Candidates for a given electron affinity among films with (11-20) faces

Among 15 films with (11-20) faces, a crystal with an electron affinity of 1.171 eV, within 0.100 eV, is sought. Candidates are calculated one after the other with LDA in VASP 6.6.1. The following table lists the band gap of the candidates, taken from earlier calculations.

| candidate | crystal structure | film | band gap (eV) |
|---|---|---|---|
| Sr2CaF6(11-20) | P-3m1 | 5.9 Å | 5.496 |
| CdHgTeSe(11-20) | P3m1 | 6.6 Å | 1.240 |
| GaInAsP(11-20) | R3m | 6.1 Å | 0.257 |
| Li5Br2Cl3(11-20) | R-3m | 7.2 Å | 4.598 |
| MgSnTeS(11-20) | R3m | 18.3 Å | 0.442 |
| AlGa4As3P2(11-20) | R3m | 7.8 Å | 0.945 |
| GaInBiAs(11-20) | P3m1 | 6.5 Å | 0.386 |
| Li2NbBiO6(11-20) | R-3 | 7.7 Å | 1.080 |
| Li2ZrMoO6(11-20) | R-3 | 7.6 Å | 1.962 |
| CdPbTe2(11-20) | R-3m | 4.4 Å | 0.921 |
| ScInCdO4(11-20) | R3m | 3.4 Å | 2.044 |
| ScAlN2(11-20) | R3m | 4.8 Å | 1.433 |
| MgZn3CdS5(11-20) | R3m | 3.8 Å | 2.510 |
| CdHgSeS(11-20) | P3m1 | 8.4 Å | 1.198 |
| Zn2SeS(11-20) | P3m1 | 7.7 Å | 2.349 |

In choosing candidates, use is made of earlier results for films with (11-20) faces, in which a smaller electron affinity was mostly found where the band gap was larger. A first calculation was made for GaInAsP(11-20), giving 5.041 eV. The last result lies above the target, which points to a crystal with a larger band gap. Li5Br2Cl3(11-20), at 4.598 eV, produces 2.031 eV. Since the result was too high, Sr2CaF6(11-20) was chosen next for its larger band gap of 5.496 eV. A value of 1.125 eV was obtained. The result matches the target, 1.171 eV, and this crystal is accepted. The search is completed after three runs.